At which pressure does the effective hole mass of W4SeS7 (P3m1) come to 0.67 mₑ, within 0.01 mₑ? We settle this by calculations with GFN1-xTB in tblite. Calculations are available only at the following settings: 0, 0.5, 1 and 2 GPa.

The first run, at 0 GPa, gives 0.76 mₑ. Starting at the limit of the range, the first run gave too high a value. The remaining settings all lie on one side of it. Of these, 1 GPa comes next. Its run gives 0.71 mₑ.

The last two runs, joined by a straight line, suggest about 1.80 GPa. We therefore try 2 GPa, the nearest available setting, which gives 0.67 mₑ. Since this agrees with 0.67 mₑ within the tolerance, the search is complete after three runs.